## Finding the pressure that gives ZnSe (wurtzite) a chosen minimum direct gap

Which pressure gives ZnSe (wurtzite) a minimum direct gap of 1.51 eV within 0.01 eV? Runs with PBE in FLEUR answer this. Before these calculations, all structures were relaxed with PBEsol. Of all settings, only 0, 0.5, 1 and 2 GPa can be used for runs.

At 0 GPa the value is 1.40 eV. With the value from the extreme setting too low, the search moves inward to 1 GPa, which gives 1.46 eV. A straight line through the last two results points to about 1.83 GPa. The nearest setting, 2 GPa, gives 1.51 eV. The search is complete after three runs, as this result lies within tolerance.